The heat capacity at 300 K of Li2S (antifluorite) should come to 21.57 J/(K·mol of atoms), within 0.10 J/(K·mol of atoms). Runs with PBEsol in Quantum ESPRESSO search for the share of S replaced by Te that gives it. Runs are possible only at 0, 25, 75 and 100 %.

First run at 75 %: 22.76 J/(K·mol of atoms). This is above the target. With a single run the direction is unclear, so 25 % is tried next: 22.00 J/(K·mol of atoms).

The last step moved toward the target but fell short, so the next run is at 0 %, further on. It gives 21.31 J/(K·mol of atoms). Between the neighbouring settings 0 % and 25 % the result crosses the target 21.57 J/(K·mol of atoms), yet both miss the tolerance. 0 % is the closest, at 21.31 J/(K·mol of atoms), and a straight line between the two results meets the target at roughly 9 %.